Finding the biaxial strain in the (001) plane at which HfTi2GeO8 (Pmm2) reaches a given effective hole mass

In this exercise we look for the biaxial strain in the (001) plane at which HfTi2GeO8 (Pmm2) has an effective hole mass of 2.328 mₑ, within 0.010 mₑ. The calculations are done with rev-vdW-DF2 in VASP. We start from structures that had already been relaxed with r2SCAN+rVV10. The setting cannot be varied freely here, because results can be obtained at -3, -2, -1 and 0 % and at no other values.

At 0 %, the starting point, the result is 2.093 mₑ. With the first setting taken from one end of the range, the value it gives is too low, and so the search can only continue in one direction. Moving on to -1 %, we obtain 2.136 mₑ. Since the last step helped but fell short, we go on to -2 %, which gives 2.230 mₑ. A linear estimate from the last two points puts the target at roughly -3.0 %, so the next run is at -3 %, the nearest setting we can use. It yields 2.335 mₑ. Since this is close enough to the target of 2.328 mₑ, no further runs are needed.